At which pressure does HfNiSi (half-Heusler) have a mean nearest-neighbour distance of 2.466 Å, within 0.004 Å? The calculations below, done with PBE in VASP 6.6.1, answer this. Runs are possible only at 0, 4, 8 and 16 GPa.

At 4 GPa, the first run gives 2.484 Å. The value so far is too high. Since pressure usually brings the atoms closer together, the next run was 16 GPa, which gave 2.433 Å. The linear estimate from the last two runs is about 8.2 GPa. The closest setting available is 8 GPa, giving 2.465 Å. That is within the tolerance of the target, so the search ends here.